Calculations with PBEsol in Quantum ESPRESSO are made one candidate at a time to find which of 15 crystals of space group Cm has a band gap of 1.64 eV, within 0.10 eV. Each candidate is listed below with its mean atomic mass, which is already known.

```
candidate      mean atomic mass (u)
Al2GaAsP2                      43.4
YAl4GaN6                       29.2
Sc2TeSeO                       62.5
GaIn2B3N6                      34.7
Ga3In3As4P2                    76.3
Al7InSb4As2P2                  62.7
Cs2NaLiH4O4                    30.3
HfVO4                          48.9
ScGaIn4N6                      54.8
Sc4TiPN4                       31.5
KZrTiSnO6                      39.3
Y2ScBN4                        36.2
ZrHf2Ti3N6                     56.3
HfTi5C3N3                      41.3
Al3Ga2AsP4                     41.9
```

Earlier results for crystals of space group Cm show that a higher mean atomic mass mostly comes with a smaller band gap. This trend guides the choice of candidates.

Candidate 1 is Al7InSb4As2P2, and the result is 0.64 eV.

This is below the target, so the next candidate has a lower mean atomic mass: HfVO4, with a mean atomic mass of 48.9 u. It gives 0.21 eV.

Against the rule of thumb, HfVO4 moved the result away from the target. The mean atomic mass is therefore not the only factor, and the search goes on. Since the value falls short of the target, a crystal with a lower mean atomic mass is chosen next. This is YAl4GaN6, at 29.2 u, which gives 2.72 eV.

A straight line through the last two results puts the target at a mean atomic mass of about 37.7 u. Of the remaining candidates, Y2ScBN4 comes nearest (36.2 u) and gives 1.70 eV.

This crystal therefore meets the criterion, and the search stops after four runs.